For RbK2BiCl6 (Fm-3m) we seek the pressure that brings its density to 2.99 g/cm³, allowing a tolerance of 0.02 g/cm³. The calculations are run with PBEsol in GPAW 26.7.0. The settings at which a run can be made are 0, 1.5, 3 and 4.5 GPa, and none besides.

We begin at 0 GPa and obtain 2.63 g/cm³.

Our value is too low at this stage. Since pressure raises the density, the next setting to try is 3 GPa, and it gives 2.99 g/cm³. This lies within the tolerance, so we are finished after two runs.